Among 14 crystals of space group Cm, we look for one with a formation energy of -1.17 eV/atom, to within 0.08 eV/atom. Candidates are calculated one after another with r2SCAN in VASP. For each candidate, the mean nearest-neighbour distance is already available from previous calculations:

| candidate | mean nearest-neighbour distance (Å) |
|---|---|
| GaIn4As5 | 2.585 |
| Zr2Hf4CN5 | 2.248 |
| TaNbW2S5O3 | 2.154 |
| NbW2C3 | 2.191 |
| YSc2In3N6 | 2.295 |
| Al4PN3 | 1.956 |
| Al4As3P | 2.416 |
| Rb2Au2I5Cl | 2.769 |
| MgZnSi2O6 | 1.730 |
| Y2Sc2ZrHfO10 | 2.083 |
| Na4Se5S | 2.587 |
| Zn2SnTe2Se | 2.626 |
| Ga3InO6 | 1.881 |
| MgZn2S3 | 2.349 |

Among crystals of space group Cm, a larger mean nearest-neighbour distance has mostly gone with a higher formation energy in earlier results. The search uses this as a guide.

Na4Se5S is calculated first and gives -0.78 eV/atom.

To lower the result, MgZn2S3 is taken next, with a smaller mean nearest-neighbour distance of 2.349 Å. It gives -1.19 eV/atom.

This is the crystal that was looked for. The search took two runs.